Here we search among crystals. There are 9 crystals of space group C2 that contain oxygen to choose from. We want a band gap of 4.1 eV (within 0.1 eV). Each calculation uses VASP 6.6.1 with r2SCAN and covers one candidate. Each candidate's mean nearest-neighbour distance is known from earlier calculations. The table lists them.

| candidate | mean nearest-neighbour distance (Å) |
|---|---|
| LuInSi2O7 | 1.7272 |
| GeC3O8 | 1.4046 |
| LaTa2AlO8 | 1.9233 |
| Si2SnO6 | 1.6533 |
| Ta3NbGa4O16 | 1.9277 |
| Ga2Cd4AgAuO8 | 1.9962 |
| Ga3AsP2O12 | 1.6246 |
| ZrSnO4 | 1.9440 |
| Ni4WMo3O16 | 1.8688 |

Among crystals of space group C2 that contain oxygen, a larger mean nearest-neighbour distance mostly goes with a smaller band gap. This guides our choice.

Our first calculation is for GeC3O8. It gives 5.0 eV.

Too high, so the next pick has a larger mean nearest-neighbour distance. That is Ga3AsP2O12, at 1.6246 Å, and it comes out at 4.5 eV.

Draw a straight line through the last two results. It puts the target at a mean nearest-neighbour distance of about 1.8006 Å. Of the candidates left, Ni4WMo3O16 comes nearest, at 1.8688 Å. It gives 1.3 eV.

A linear estimate from the last two results points to a mean nearest-neighbour distance near 1.6551 Å. The closest remaining candidate is Si2SnO6, with 1.6533 Å. Its result is 4.1 eV.

So this is the crystal that matches the target of 4.1 eV. The search ends.